Here we have 10 crystals that contain chlorine, and we want the one whose volume per atom is 27.1 Å³, within 0.8 Å³. We'll compute volume per atom candidate by candidate with PET-MAD-S 1.6 in UPET. The table below gives the mean atomic mass for all candidates, known in advance.

```json
[
  {"candidate": "Sr2NCl (R-3m)", "mean atomic mass (u)": 56.17},
  {"candidate": "Li2TaNbN2Cl2 (P-6m2)", "mean atomic mass (u)": 48.33},
  {"candidate": "CsRbTlSbCl6 (F-43m)", "mean atomic mass (u)": 75.72},
  {"candidate": "Al7CCl12 (R-3)", "mean atomic mass (u)": 31.31},
  {"candidate": "LiGaPdCl6 (P-31c)", "mean atomic mass (u)": 43.98},
  {"candidate": "CsRbCl2 (R-3m)", "mean atomic mass (u)": 72.32},
  {"candidate": "IClO (R-3)", "mean atomic mass (u)": 59.45},
  {"candidate": "Na5Br2Cl3 (C2/m)", "mean atomic mass (u)": 38.11},
  {"candidate": "Na2NCl (P-6m2)", "mean atomic mass (u)": 23.86},
  {"candidate": "Rb2SnI4BrCl (I4mm)", "mean atomic mass (u)": 101.40}
]
```

In crystals that contain chlorine, the trend from earlier results is that the volume per atom is mostly larger where the mean atomic mass is higher. We'll let that guide the choice.

1. Starting with Na5Br2Cl3, the result is 23.7 Å³.
2. This is too low. A crystal with a higher mean atomic mass is next. This is Li2TaNbN2Cl2, with a mean atomic mass of 48.33 u. It gives 13.2 Å³.
3. So Li2TaNbN2Cl2 took us further from the target, even though mean atomic mass said otherwise. Mean atomic mass is only a rough guide, and the search continues. Since the result is below the target, we pick CsRbTlSbCl6 with its higher mean atomic mass of 75.72 u. That gives 35.6 Å³.
4. From a straight line through the last two results, the target sits at about 65.33 u in mean atomic mass. Nearest of the remaining candidates is IClO (59.45 u), which gives 26.6 Å³.

This crystal fits, and the search ends after four runs.